Which of 12 crystals that contain hafnium has a band gap of 3.973 eV, within 0.200 eV? The band gap was calculated with WC in GPAW, one candidate at a time. Be aware that the structures were not relaxed with the same method. The relaxation was done earlier with PBEsol.

For each candidate the mean atomic mass is already known. It is listed here.

```
candidate  structure  mean atomic mass (u)
HfTa5C6        P-3m1                    96
Zr2HfTiO8       Pmm2                    45
Hf2Si2PI        P4mm                    95
Sr2HfSnO6       I4/m                    57
Hf2N2O        Cmc2_1                    80
HfSnO4          Cmmm                    60
HfSi            Pnma                   103
HfTiSe4     I4_1/amd                    90
HfCrCN            Cm                    64
ZrHfN2          R-3m                    74
Mg2HfSnO6         R3                    44
HfTiPb2O6       Pmm2                    74
```

Earlier results for crystals that contain hafnium show that those with a higher mean atomic mass mostly have a smaller band gap. This guides the choice of the next candidate. First in line is ZrHfN2. Its band gap is 0.000 eV. That is too low, so a crystal with a lower mean atomic mass comes next: Mg2HfSnO6, with a mean atomic mass of 44 u. It gives 3.862 eV. That matches the target of 3.973 eV, and the search ends with this crystal.